**Search over pressure for a chosen lattice parameter c of GaFe6Sn (P-6m2)**

PBE calculations in GPAW are used to find the pressure at which GaFe6Sn (P-6m2) has a lattice parameter c of 4.2316 Å, to within 0.0030 Å. Calculations can be done at 0, 2.5, 5 and 7.5 GPa only.

Run 1 at 0 GPa yields 4.2718 Å. So far the result is too high. Because pressure usually shortens the lattice parameters, the search moves to 2.5 GPa. The result there is 4.2507 Å. On a straight line through the last two runs, the target falls at about 4.8 GPa. The run at 5 GPa, closest to that, gives 4.2322 Å. That is near enough to 4.2316 Å, so the search ends after three runs.